In this example we ask which of 8 crystals of two elements has a mean nearest-neighbour distance of 2.27 Å, within 0.02 Å. The mean nearest-neighbour distance is calculated for one candidate at a time, using PBEsol+D3 in GPAW 26.7.0. For every candidate the mean atomic mass is already known, as listed in the following table.

| candidate | structure | mean atomic mass (u) |
|---|---|---|
| TlO | I4/mmm | 110.2 |
| MgSe | wurtzite | 51.6 |
| InSe | C2/m | 96.9 |
| HgTe | zinc blende | 164.1 |
| GaAs | zinc blende | 72.3 |
| SnSe2 | CdI2 type | 92.2 |
| CuS | P4_2/mmc | 47.8 |
| AlAs | rock salt | 51.0 |

Within crystals of two elements, earlier results show that the mean nearest-neighbour distance is mostly larger when the mean atomic mass is higher. This observation guides the choice that follows.

Our starting candidate is GaAs, whose mean nearest-neighbour distance is found to be 2.45 Å.

Because this is too high, the next run is for AlAs, a crystal with a lower mean atomic mass (51.0 u). It yields 2.61 Å.

The value for AlAs lies further from the target than before, so the mean atomic mass cannot be the only consideration. We nevertheless continue with the search. We are above the target, so we look for a lower mean atomic mass. The choice falls on CuS, with 47.8 u, which gives 2.25 Å.

This crystal meets the target within the tolerance, which concludes the search.